Using PET-OMAD-S in UPET, I calculate the mean nearest-neighbour distance of one candidate at a time until one of 14 crystals of three elements reaches 2.9439 Å, within 0.0400 Å. The mean atomic mass of each candidate is already known and is listed below.

| candidate | mean atomic mass (u) |
|---|---|
| Sc4S3N (Pm-3m) | 36.3 |
| AlGaF6 (R-3) | 26.3 |
| GaNi2As (Pmn2_1) | 65.5 |
| Zn3Pt4Sn3 (P2/m) | 133.3 |
| HfSiC2 (Pm) | 57.6 |
| HfTa2C3 (P2_1/m) | 96.1 |
| MgZn3O4 (Pm) | 35.6 |
| ZrHf3N4 (C2/c) | 85.3 |
| SrRu2O6 (P-31m) | 42.9 |
| LaPb3S4 (Pm-3m) | 111.1 |
| ZrVC2 (P4/mmm) | 41.5 |
| Zr3TiN4 (Imma) | 47.2 |
| Si3SnO8 (Cmmm) | 27.6 |
| RbKH2 (R-3m) | 31.6 |

Earlier results on crystals of three elements link a higher mean atomic mass to a larger mean nearest-neighbour distance in most cases, and I rely on that when picking candidates. For Sc4S3N, the first crystal I calculate, the result is 2.4952 Å. The value falls short of the target, so I move to ZrHf3N4, whose mean atomic mass of 85.3 u is higher. The calculation gives 2.2375 Å. The rule of thumb fails for ZrHf3N4: its result lies further from the target. So the mean atomic mass is only part of the picture, and I keep searching. Since the value is too low, I choose a crystal with a higher mean atomic mass, namely LaPb3S4 at 111.1 u. Its result is 2.9505 Å. The result for LaPb3S4, 2.9505 Å, lies within the tolerance, so I stop here.